### Finding a crystal with a chosen defect formation energy among germanium vacancies

Calculations with MACE-MPA-0 in MACE 0.3.16 are used to find, among 11 germanium vacancies, one whose defect formation energy is 2.9 eV within 0.4 eV. Candidates are taken one at a time. For each candidate, the outward shift of the neighbours is already known from previous calculations and is tabulated below.

| candidate | crystal structure | defect | mean outward shift of neighbours (Å) |
|---|---|---|---|
| Zn2GeSnO6 | R3 | Ge vacancy, cell of 39 atoms | 0.18 |
| Si4GeC3 | Amm2 | Ge vacancy, cell of 31 atoms | -0.36 |
| Ge3C | P-6m2 | Ge vacancy (site 3 of 3), cell of 31 atoms | -0.45 |
| SiGe3 | P6_3mc | Ge vacancy (next to 1 Ge and 3 Si), cell of 31 atoms | -0.21 |
| HfGeO4 | I4_1/a | Ge vacancy, cell of 23 atoms | 0.15 |
| Si3Ge4Sn | P3m1 | Ge vacancy (site 4 of 4), cell of 31 atoms | -0.20 |
| In2Ge2O7 | Fd-3m | Ge vacancy, cell of 43 atoms | 0.23 |
| Si3Ge | P3m1 | Ge vacancy (site 3 of 4), cell of 47 atoms | -0.60 |
| MgGeO3 | R32 | Ge vacancy, cell of 39 atoms | 0.20 |
| SiGe4SnN8 | R3m | Ge vacancy (4-fold site), cell of 27 atoms | 0.11 |
| Ge7C | P3m1 | Ge vacancy (site 7 of 7), cell of 31 atoms | 0.27 |

Earlier results for germanium vacancies show that those with a larger outward shift of the neighbours mostly have a higher defect formation energy. This trend, which holds for germanium vacancies, guides the choice of candidates.

1. Beginning with the Ge vacancy in MgGeO3, the result is 9.7 eV.
2. The result is above the target, which points to a crystal with a smaller outward shift of the neighbours. The Ge vacancy in Si4GeC3, whose outward shift of the neighbours is -0.36 Å, gives -0.3 eV.
3. Joining the last two results by a straight line gives an outward shift of the neighbours of about -0.18 Å for the target. The Ge vacancy in Si3Ge4Sn, with -0.20 Å, is the closest of those remaining and gives 2.6 eV.

Being within the tolerance, this crystal satisfies the search, and no further candidates are examined.